Question: at what strain along [1-100] under uniaxial stress does the uniaxial stress of NiO (R-3m) reach -2.49 GPa, within 0.30 GPa? I answered this with PBEsol calculations in SIESTA 5.4.2. Only -2, -1, +1 and +2 % can be run, and nothing in between.

A first run at -1 % yields -1.32 GPa. Current result: too high. More stretching needs more tensile stress, so the correction points one way, and -2 % is the next run. It gives -2.66 GPa. The target was -2.49 GPa, and this result is within the tolerance, which ends the search.